The target is a density of 6.669 g/cm³ for Ni4Si3Ge (P2_1), within 0.010 g/cm³, and the setting to find is the pressure. The runs used PBE in SIESTA. Runs are possible only at 0, 2, 4, 6 and 8 GPa.

Run one, at 8 GPa: 6.740 g/cm³. The value so far is too high. Since pressure raises the density, the next run was 4 GPa, which gave 6.601 g/cm³.

A linear estimate through the last two runs gives about 6.0 GPa. 6 GPa is the nearest setting there, with 6.673 g/cm³. The result is within the tolerance. The search is finished after three runs.